## Searching films that contain sulfur for a chosen electron affinity

The task is to pick from 15 films that contain sulfur the one whose electron affinity is 2.0 eV, to within 0.1 eV. Each candidate in turn is calculated with r2SCAN, using GPAW.

We already know the band gaps from earlier calculations. They are:

| candidate | crystal structure | film | band gap (eV) |
|---|---|---|---|
| BaAg2SnS4(010) | I222 | 3.6 Å | 2.4 |
| CdZnS2(11-20) | P3m1 | 7.9 Å | 2.6 |
| KBiS2(11-20) | R-3m | 8.3 Å | 2.4 |
| NaYS2(11-20) | R-3m | 5.9 Å | 2.0 |
| HgPbS2(11-20) | R3m | 4.1 Å | 2.2 |
| MgPbS2(010) | Pmmn | 14.2 Å | 1.6 |
| BaSnS2(010) | P2_1/c | 6.2 Å | 2.5 |
| KYS2(11-20) | R-3m | 4.1 Å | 3.6 |
| BeS(110) | zinc blende | 15.5 Å | 3.3 |
| Zn2BeSeS2(010) | Imm2 | 16.7 Å | 3.2 |
| ZrSO(100) | P4/nmm | 9.0 Å | 1.9 |
| HfSnS4(110) | Imma | 7.7 Å | 1.2 |
| PbSnS2(010) | Amm2 | 6.2 Å | 1.0 |
| AlGaS3(001) | C2/m | 13.5 Å | 1.8 |
| Pb2SeS(11-20) | R-3m | 4.3 Å | 1.9 |

Among films that contain sulfur, those with a larger band gap mostly have a smaller electron affinity, according to earlier results. The search follows this.

First comes Pb2SeS(11-20), with a result of 3.1 eV.

We need to come down, so we choose CdZnS2(11-20), whose band gap is larger, at 2.6 eV. This gives 3.8 eV.

The result for CdZnS2(11-20) moved away from the target, against the rule of thumb. So band gap is not all that counts. The search goes on. Since the value is too high, the next candidate has a larger band gap. That is KYS2(11-20), with 3.6 eV. Its result is 2.0 eV.

So this crystal is the one. The search took three runs.